For Al2In4SbP5 (Pm), the strain along [001] under uniaxial stress is varied until the volume per atom reaches 24.32 Å³ within 0.03 Å³, with each run calculated by PET-OMAD-S in UPET 0.3.1. At settings other than -4.5, -3, -1.5 and 0 %, no runs could be done.

A first run at −1.5 % results in 24.68 Å³.

Up to this point the value was too high. It is known that stretching a crystal usually gives it more volume, so the search moved to −4.5 % and obtained 24.31 Å³. This meets the target within the tolerance, which ended the search.